## Target effective hole mass: candidates from crystals of four elements

This search goes through 14 crystals of four elements one at a time, calculating the effective hole mass with vdW-DF-C09 in SIESTA, until one reaches 1.01 mₑ within 0.09 mₑ. The table below gives the minimum direct gap of every candidate, taken from earlier calculations.

```
candidate   structure  minimum direct gap (eV)
Mg4SnTeSe4        R3m                    1.505
Li2TaNbO6          R3                    3.442
Zr2SiGeO8        C2/m                    1.103
InBSbP            R3m                    0.691
Li2SbPO6          R-3                    2.053
ScAlBi2O6          R3                    1.707
Ga7InAs3P5         Cm                    0.882
AlGaIn2O6       P-6m2                    1.892
WMoTe2S2           Cm                    1.227
Al3B3P2N4          Cm                    1.597
HfTiPb2O6        P4mm                    1.906
Na2NbSbO6         R-3                    2.369
SiGeSn2O8        C2/m                    0.891
ScSb3Te5Se         Pm                    0.536
```

Earlier results for crystals of four elements show that those with a larger minimum direct gap mostly have a larger effective hole mass, which guides the choice here. The calculation for AlGaIn2O6, the first candidate, gives 1.71 mₑ. Above target, hence a candidate with a smaller minimum direct gap: WMoTe2S2, with 1.227 eV, giving 0.86 mₑ. Linear estimate from the last two results: a minimum direct gap of about 1.344 eV. The closest remaining candidate is Mg4SnTeSe4, at 1.505 eV, which gives 0.63 mₑ. Mg4SnTeSe4 went the wrong way, contrary to the rule of thumb. Clearly minimum direct gap does not settle the matter on its own, and we carry on. As the result is below the target, the next candidate should have a larger minimum direct gap. ScAlBi2O6, at 1.707 eV, comes out at 0.96 mₑ. This crystal meets the target of 1.01 mₑ, so no further candidates need checking.